### Searching over biaxial strain in the (001) plane for a target in-plane stress in Al2Os (I4/mmm)

The aim here is to find the biaxial strain in the (001) plane that gives Al2Os (I4/mmm) an in-plane stress of -2.9 GPa, within 0.6 GPa. I ran the calculations with PBEsol in the unnamed plane-wave code. Runs can be done at -1.6, -0.8, +0.8 and +1.6 % and at no other setting.

The first run, at -1.6 %, gave -6.6 GPa. The current value is too low. More stretching needs more tensile stress, so I chose -0.8 % as the next setting. It gave -3.2 GPa. Since this lies within the tolerance, no further runs were needed. The search took two runs in total.